For CaMg2As2 (P-3m1), the question is which pressure gives a lattice parameter a of 4.297 Å, with a tolerance of 0.004 Å. The runs use PBEsol in VASP. Calculations are available only at 0, 1, 2, 3 and 4 GPa.

At 0 GPa, the first calculation gives 4.338 Å.

The value found up to this point is too high. Pressure usually shortens the lattice parameters, so the search moves to 1 GPa, where the result is 4.315 Å.

A straight line through the last two runs reaches the target at about 1.8 GPa. The nearest available setting is 2 GPa, which gives 4.294 Å.

The result is within the tolerance, and with that the search is complete after three runs.